Target: a mean nearest-neighbour distance of 2.4686 Å for TaWMo2P4 (Pmm2), within 0.0020 Å. Variable: biaxial strain in the (001) plane. Method: r2SCAN in GPAW. Runs are available only at -1.6, -0.8, 0, +0.8 and +1.6 %.

The first run, at -1.6 %, gives 2.4505 Å. The result so far is too low, and stretching a crystal usually moves its atoms apart. This points to 0 %, which gives 2.4689 Å.

This is within tolerance. The search ends. Exactly 2.4686 Å corresponds, by interpolation, to about -0.026 %.